### Finding which of the crystals of space group Pm-3 reach a wanted minimum optical phonon frequency

The aim is to find which of 12 crystals of space group Pm-3 has a minimum optical phonon frequency of 88.7 cm⁻¹, within 2.0 cm⁻¹. The minimum optical phonon frequency is calculated for one candidate at a time, with PET-OMAD-S in UPET. The following table lists the mean atomic mass, which is known for every candidate.

<table>
<tr><th>candidate</th><th>mean atomic mass (u)</th></tr>
<tr><td>Mo6SnPb</td><td>113</td></tr>
<tr><td>Nb6BiSb</td><td>111</td></tr>
<tr><td>Nb6AlAs</td><td>82</td></tr>
<tr><td>AlPtW6</td><td>166</td></tr>
<tr><td>PtRhMo6</td><td>109</td></tr>
<tr><td>AgPtMo6</td><td>110</td></tr>
<tr><td>Ta6AlSb</td><td>154</td></tr>
<tr><td>Nb6SnPb</td><td>110</td></tr>
<tr><td>InMo6As</td><td>96</td></tr>
<tr><td>Ta6SnPb</td><td>176</td></tr>
<tr><td>PtIrMo6</td><td>120</td></tr>
<tr><td>GaMo6P</td><td>85</td></tr>
</table>

Within crystals of space group Pm-3, earlier results show a trend. Those whose mean atomic mass is higher mostly have a minimum optical phonon frequency that is lower. This trend guides which candidate is taken next. The first candidate, Nb6AlAs, gives 98.3 cm⁻¹. Since the result lies above the target, a crystal with a higher mean atomic mass is taken next: PtRhMo6, at 109 u, which gives 95.4 cm⁻¹. The result is above the target. The next candidate, PtIrMo6, has a higher mean atomic mass of 120 u and gives 88.0 cm⁻¹. The target was 88.7 cm⁻¹, and this result lies within the tolerance. This crystal is therefore the one that was sought.